The aim was to find the biaxial strain in the (100) plane that brings the density of SiGe (C2/m) to 3.74 g/cm³, within 0.01 g/cm³. I calculated it with PBE in GPAW 26.7.0. Calculations are possible at -1.5, -0.75, 0, +0.75 and +1.5 % only, and at no other setting.

I started at 0 %, which gives 3.79 g/cm³. The current value is too high. From physics, stretching a crystal usually lowers its density. The next setting is therefore +1.5 %, and there the value is 3.70 g/cm³. Drawing a straight line through the last two points puts the target at about +0.83 %. At +0.75 %, the closest available setting, the result is 3.74 g/cm³. This is within the tolerance, so I ended the search here.